**In-plane stress of AlP (zinc blende) as a function of biaxial strain in the (001) plane**

AlP (zinc blende): vary biaxial strain in the (001) plane until the in-plane stress is 2.68 GPa (tolerance 0.30 GPa). Calculated with r2SCAN using VASP 6.6.1. Runs are available only at -2, -1, +1 and +2 %.

First run at -2 % gives -2.96 GPa. The result is too low, and more stretching needs more tensile stress. That points to -1 %, which was run next and gives -1.44 GPa. A line through the last two results gives about +1.7 %. Nearest setting is +2 %, result 2.63 GPa. The result is close enough to 2.68 GPa. Search ends.